At which biaxial strain in the (001) plane does the volume per atom of GeSnSeS3 (Ima2) reach 23.5 Å³, within 0.1 Å³? Calculations with PBE in CP2K 2026.2 answer this. No settings other than -1.5, 0, +1.5 and +3 % are available for runs.

The first run, at −1.5 %, gives 23.0 Å³. The current value is too low. It is known that stretching a crystal usually gives it more volume. The next setting is therefore 0 %, giving 23.5 Å³. This meets the target within the tolerance. The search ends after two runs.